Aim of this series: pick out, from 12 crystals of three elements, a crystal with a minimum direct gap of 0.935 eV within 0.100 eV, calculating one candidate at a time with PBEsol in Quantum ESPRESSO.

Values of mean nearest-neighbour distance from earlier calculations, one per candidate:

```
candidate         structure  mean nearest-neighbour distance (Å)
LiGaO2             I4_1/amd                               1.9703
MgSiAs2              Pna2_1                               2.4122
MgCdSe2               P-4m2                               2.5874
ZnCN2                  R-3m                               1.4649
BaPTe3               P2_1/c                               2.6401
In6WO12                 R-3                               2.0198
GaBiO3     cubic perovskite                               2.0848
Li7NbO6                  R3                               1.9196
FeTeS                Pmn2_1                               2.3317
GaPO4                P3_121                               1.5908
Rb2IBr               P4/mmm                               3.5440
MgBe2P2               P-3m1                               2.2887
```

Earlier results for crystals of three elements showed that those with a larger mean nearest-neighbour distance mostly had a smaller minimum direct gap. This guided the choice of candidates.

The search began with GaPO4. Result: 4.668 eV.

Result too high. Moved to a larger mean nearest-neighbour distance with BaPTe3 (2.6401 Å): 0.973 eV.

With 0.973 eV, BaPTe3 was close enough to 0.935 eV. The search ended after two runs.